Screening crystals that contain vanadium for a chosen maximum zone-centre phonon frequency without LO shift

Out of 12 crystals that contain vanadium, we wanted the one whose maximum zone-centre phonon frequency without LO shift is 367 cm⁻¹, give or take 20 cm⁻¹. Each candidate was calculated in turn with PET-OMat-S, using UPET. Previous calculations provide the volume per atom of all candidates, as follows:

```
candidate,volume per atom (Å³)
NbV3O8 (P2/m),11.043
VCu2 (Immm),12.239
TaVAsP (Imm2),15.667
V2FeSi (Heusler),12.471
VMnC (I-4m2),10.459
SrVAs2 (P2_1/c),27.350
V2Al (P4_2/mnm),14.027
MgVN2 (P6_3/mmc),9.233
TaV3O8 (Cmmm),10.890
LiLaV2O7 (I-4m2),12.229
Hf3VO8 (Pmmm),10.490
Ta5VC2N4 (Cm),11.450
```

Earlier results for crystals that contain vanadium show that those with a larger volume per atom mostly have a lower maximum zone-centre phonon frequency without LO shift. That gives a sensible way to choose which candidate to try. I started with V2Al, which gives 451 cm⁻¹. The result is above the target. I therefore moved to a crystal with a larger volume per atom, namely TaVAsP (15.667 Å³), which gives 375 cm⁻¹. This is close enough to the target of 367 cm⁻¹, so the search ends here, after two runs.